**Finding a chosen density among crystals of three elements**

Using VASP 6.6.1 with r2SCAN, the density is calculated for one of 10 crystals of three elements after another, until one comes within 0.2 g/cm³ of 9.7 g/cm³.

Below is the mean atomic mass of each candidate, known beforehand.

| candidate | mean atomic mass (u) |
|---|---|
| Mg2CdBi2 (P-3m1) | 115.80 |
| AgGaS2 (Pmn2_1) | 60.43 |
| CdHg5Se6 (P31m) | 132.43 |
| SiGe2C (P-4m2) | 46.34 |
| VPdGe (P4/nmm) | 76.66 |
| Ca3SeS2 (P-3m1) | 43.89 |
| GaIn3N4 (P3m1) | 58.78 |
| Co2Ru3Mo3 (R32) | 88.62 |
| Hf3V3C4 (P3m1) | 73.63 |
| Nb2V2N5 (Cm) | 39.75 |

Among crystals of three elements, a higher mean atomic mass has mostly gone with a higher density in earlier results. That is a useful guide for picking the next candidate.

The first crystal calculated is Co2Ru3Mo3. Its density is 10.8 g/cm³. Too high. Moving to a lower mean atomic mass, the next choice is Hf3V3C4 (73.63 u), which yields 9.6 g/cm³. This is the crystal that was being looked for, so the search ends here.